# Searching among carbon-doped crystals for a target substitution energy

Among 11 carbon-doped crystals, we look for a substitution energy of 1.0 eV, allowing a tolerance of 0.1 eV. The substitution energy is computed with PBE in VASP 6.6.1, one candidate at a time.

As a starting point, the table below gives the change in volume per atom of each candidate, taken from earlier calculations.

```
candidate  crystal structure                     defect  change in volume (%)
TiHgN2                  P3m1  C-doped, cell of 36 atoms                   0.2
Sc5InN6                 Cmmm  C-doped, cell of 24 atoms                   0.9
AlGaIn4P6                 Pm  C-doped, cell of 24 atoms                  -3.9
ScNbB4                  Pmmm  C-doped, cell of 24 atoms                  -0.9
MgSnN2                 P-6m2  C-doped, cell of 32 atoms                   1.2
Si3N4                 P6_3/m  C-doped, cell of 42 atoms                   1.0
Mg2SiSnN4                I-4  C-doped, cell of 32 atoms                   1.1
Si2GeSn                  R3m  C-doped, cell of 28 atoms                  -4.5
Ga5InN6                   Cm  C-doped, cell of 36 atoms                   0.5
AlBN2                    R3m  C-doped, cell of 32 atoms                   0.7
Zr2AlN              P6_3/mmc  C-doped, cell of 32 atoms                   0.6
```

Among carbon-doped crystals, a larger change in volume per atom has mostly gone together with a higher substitution energy in earlier results, and the choice of candidates is guided by this.

1. A first calculation for C-doped Zr2AlN yields 1.4 eV.
2. The result lies above the target. Moving to a smaller change in volume per atom, we calculate C-doped TiHgN2 (change in volume per atom 0.2 %) and find 3.1 eV.
3. The calculation for C-doped TiHgN2 does not follow the rule of thumb, since the result moves away from the target. Other factors besides the change in volume per atom matter, so we continue. With the result above the target, we continue with C-doped AlGaIn4P6, whose change in volume per atom is smaller at -3.9 %. It gives 3.3 eV.
4. The result for C-doped AlGaIn4P6 moved away from the target, against the rule of thumb, so the change in volume per atom is not all that counts. The search continues. Since the result is too high, the next candidate should have a smaller change in volume per atom. We choose C-doped Si2GeSn, with -4.5 %, and obtain 1.0 eV.

The search thus ends with this crystal, which meets the target within the tolerance.